We look for the strain along [001] under uniaxial stress that brings the band gap of SiGeO4 (I4_1md) to 5.3 eV, allowing a deviation of 0.1 eV. Each run uses HSE06@PBE in GPAW. The structures used here come from an earlier relaxation with PBEsol. The available settings are -2, -1, 0, +1 and +2 %, and no other values can be run.

A first run is made at 0 %, and it gives 5.0 eV.

The first result falls short of the target. A second point is needed to see the direction, so we calculate at −2 % and get 5.3 eV. This meets the target of 5.3 eV within the tolerance, and the search ends.